At which pressure does MgCu2 (cubic Laves) have a change in volume per atom of −4.0 %, within 0.4 %? Calculations with PBEsol in VASP provide the answer. It is worth keeping in mind that the runs are limited to a fixed set of settings, namely 5, 10, 15 and 20 GPa.

We start at 20 GPa and obtain −13.0 %. Since the first run, made at the end of the range, gave a value that was too low, every setting that could raise it lies on the same side. We take 15 GPa next and find −10.5 %. A straight line through the last two runs reaches the target at about 2.0 GPa. The nearest setting available is 5 GPa, which gives −4.2 %. This result is close enough to the target of −4.0 %, and the search stops after three runs.